To find the share of Se replaced by Te that gives CaSe (rock salt) a Young's modulus of 85 GPa (within 1 GPa), I ran a series of PBEsol calculations in VASP. The set of settings is fixed at 0, 25, 50, 75 and 100 %, and runs outside that set are not possible.

The first run, at 75 %, gives 67 GPa. That is too low, and from one run alone it is not clear which way to go, so a second run is made at 100 %. It gives 63 GPa. The direction was wrong. Going the other way, to 25 %, the result is 77 GPa. The direction was right, but the step was too short. At 0 % the result is 85 GPa. That is within tolerance of the target, so the search stops here.